At which biaxial strain in its plane does the ionisation energy of GeSe (single layer) come to 4.94 eV, within 0.03 eV? I answered this with PBE calculations in GPAW. Runs can be done at 0, +1.5, +3 and +6 % and at no other setting.

The search began at 0 %, with a result of 4.58 eV. Starting from the extreme setting gave a result below the target, so there was only one direction left to go. I moved to +1.5 %, and the result was 4.78 eV. Following a straight line through the last two runs leads to about +2.7 %. The nearest available setting, +3 %, gave 4.96 eV. Since this lies within the tolerance, no further runs were needed. The search took three runs in total.